Using the unnamed code at the r2SCAN level, I search 9 manganese-doped crystals that contain silicon for a change in volume per atom of 0.238 %, with a tolerance of 0.040 %, calculating one candidate at a time. From earlier calculations, I have the following values of distance to the site's neighbours for the candidates.

```
candidate   crystal structure                      defect  mean distance to neighbours (Å)
Pt2Si                  I4/mmm  Mn-doped, cell of 24 atoms                           2.6381
FeSi                CsCl type  Mn-doped, cell of 32 atoms                           2.3495
CuRh2Si               Heusler  Mn-doped, cell of 32 atoms                           2.5434
SiC               zinc blende  Mn-doped, cell of 32 atoms                           1.9642
CoSi                CsCl type  Mn-doped, cell of 32 atoms                           2.3670
AlCo2Si2                P-3m1  Mn-doped, cell of 30 atoms                           2.4565
HfTiSi2Ge2               F222  Mn-doped, cell of 36 atoms                           2.8016
BaSi2                    Pnma  Mn-doped, cell of 24 atoms                           2.5623
HfNi2Si2               I4/mmm  Mn-doped, cell of 25 atoms                           2.2496
```

In earlier results for manganese-doped crystals that contain silicon, candidates with a larger distance to the site's neighbours mostly showed a smaller change in volume per atom. I choose the next candidate accordingly.

1. I begin with Mn-doped CoSi and find a change in volume per atom of −0.455 %.
2. The value lies below the target, so I select Mn-doped HfNi2Si2, with a smaller distance to the site's neighbours of 2.2496 Å. I find 0.245 %.

The value agrees with 0.238 % within the tolerance, so this crystal is the answer to the search.